The goal was to identify which of 11 crystals that contain lead has a band gap of 1.6 eV to within 0.2 eV. For this purpose, the band gap was calculated with HSE06 in VASP, one candidate after another. The crystal structures used in these calculations had been relaxed beforehand with rev-vdW-DF2.

The mean atomic mass of each candidate is already known and is listed in the following table.

\begin{tabular}{lrr}
\hline
candidate & structure & mean atomic mass (u) \\
\hline
BaPbC2S2N2Cl2 & Pm & 53.2 \\
MgPbSeS & P-6m2 & 85.6 \\
Pb4TeSe3 & P4mm & 149.2 \\
HgPbSe2 & P-6m2 & 141.4 \\
SnPb2Te2Se & P3m1 & 144.5 \\
PbSe & CsCl type & 143.1 \\
GePbPBr & Pmn2\_1 & 97.7 \\
ZnPbSe2 & P-6m2 & 107.6 \\
PbCSNCl & P2\_1/m & 60.1 \\
VPb3PO8 & R3m & 64.0 \\
ZnPbTe2 & P-6m2 & 131.9 \\
\hline
\end{tabular}

Earlier results for crystals that contain lead link a higher mean atomic mass to a smaller band gap in most cases, and this tendency served as a guide in choosing among them.

We began with BaPbC2S2N2Cl2, for which the calculation yields 3.8 eV. This is above the target, so we turned to a crystal with a higher mean atomic mass, namely GePbPBr (97.7 u), which gives 0.9 eV. A straight line through the last two results puts the target at a mean atomic mass of about 87.0 u. Of those left, MgPbSeS comes nearest (85.6 u), and it gives 1.7 eV. With agreement within the tolerance, this crystal is the one sought, found after three runs.